The aim is to identify which of 11 crystals of space group P4mm that contain platinum has a density of states near the Fermi level of 0.889 states/eV per atom, within 0.030 states/eV per atom. The density of states near the Fermi level is calculated for one candidate at a time, using PBEsol in VASP 6.6.1.

The following table gives the volume per atom of each candidate, taken from previous calculations.

| candidate | volume per atom (Å³) |
|---|---|
| Al3CuPtRh | 13.5 |
| CoNi4Pd2Pt | 12.1 |
| CoCuPtRu | 12.5 |
| Al3PtRhIr | 13.7 |
| AlAg2Pt2As | 16.8 |
| CaZrPt6B | 15.7 |
| AlNiCuPt | 12.5 |
| Pt2SiGe | 15.0 |
| Al2CoPt3 | 13.6 |
| TiAlPtW | 15.0 |
| Co3Cu3Pt2 | 12.1 |

Earlier results for crystals of space group P4mm that contain platinum show that those with a larger volume per atom mostly have a lower density of states near the Fermi level. This relation is used to guide the choice of candidates.

Al2CoPt3 is taken as the first candidate. The calculated density of states near the Fermi level is 0.699 states/eV per atom. This is too low, so a crystal with a smaller volume per atom is chosen next: CoCuPtRu, with a volume per atom of 12.5 Å³. It gives 0.885 states/eV per atom. With this result the search is complete after two runs. The crystal matches 0.889 states/eV per atom within the tolerance.